The question is which of 10 crystals of four elements has an effective electron mass of 0.266 mₑ, within 0.030 mₑ. We calculate the effective electron mass for one candidate at a time, with r2SCAN in VASP. The crystal structures had been relaxed with PBEsol before these calculations.

The table below lists the band gap of each candidate, known from earlier calculations.

| candidate | band gap (eV) |
|---|---|
| KLuSn2O6 (P4/mmm) | 2.2 |
| Si6GeSnO16 (C2) | 4.6 |
| Sc6GaInN8 (C2/m) | 1.0 |
| Si3GeSnC (P1) | 0.5 |
| ScAlBi2O6 (R3) | 3.4 |
| Si9GePb2C12 (P3m1) | 2.1 |
| KLiNb2O6 (C2) | 4.1 |
| CdAgAsO4 (Cmcm) | 0.6 |
| BaCaSn2O6 (P4/mmm) | 1.9 |
| Cs2TiAg2Te4 (P4_2/mcm) | 1.1 |

Among crystals of four elements, a larger band gap mostly goes with a larger effective electron mass, as earlier results show. We use this to choose which candidate to calculate.

We start with Si9GePb2C12 and obtain an effective electron mass of 0.593 mₑ. That is too high, so a crystal with a smaller band gap is next: Cs2TiAg2Te4, with a band gap of 1.1 eV. It gives 0.868 mₑ. The result for Cs2TiAg2Te4 moved away from the target, against the rule of thumb. So the band gap is not all that counts. We continue the search. Since we are above the target, we move to a smaller band gap. Si3GeSnC, at 0.5 eV, gives 0.232 mₑ. Joining the two latest results by a straight line, we expect the target near a band gap of 0.5 eV. We take CdAgAsO4, whose band gap of 0.6 eV is nearest, and obtain 0.270 mₑ. The search is complete: this is the crystal we were after, found after four runs.